**Finding the thickness of a film with (010) faces that gives Ga3InSbAs3 (Cm) the wanted ionisation energy**

The question is simple to state: what thickness of a film with (010) faces gives Ga3InSbAs3 (Cm) an ionisation energy of 5.12 eV, to within 0.01 eV? Calculations with PBEsol in VASP provide the answer. For this question, I am limited to 4.2, 6.3, 8.3 and 10.4 Å.

The first run, at 6.3 Å, gives 4.93 eV.

The value so far is too low, but I do not yet know which way to go. A second run at 8.3 Å gives 4.89 eV.

The direction was wrong. On the other side, at 4.2 Å, the value is 5.12 eV.

The result is close enough to the target, so I end the search after three runs.